Finding the biaxial strain in the (0001) plane that gives NiBr2 (R-3m) a chosen mean nearest-neighbour distance

The biaxial strain in the (0001) plane is varied until the mean nearest-neighbour distance of NiBr2 (R-3m), calculated with r2SCAN+rVV10 in VASP, lies within 0.001 Å of 2.562 Å. Calculations are available only at 0, +0.8, +1.6 and +2.4 %.

The first run, at 0 %, gives 2.537 Å. So far the result is too low, and stretching a crystal usually moves its atoms apart. The search therefore continues with +0.8 %, giving 2.545 Å. Through the last two results, a straight line meets the target at about +2.50 %, so the next run is at +2.4 %. It gives 2.562 Å. The target is reached at +2.4 %, where the value is 2.562 Å.

The following table gives every run in the sequence in which it was carried out.

```
strain (%)  mean nearest-neighbour distance (Å)
0                                         2.537
0.8                                       2.545
2.4                                       2.562
```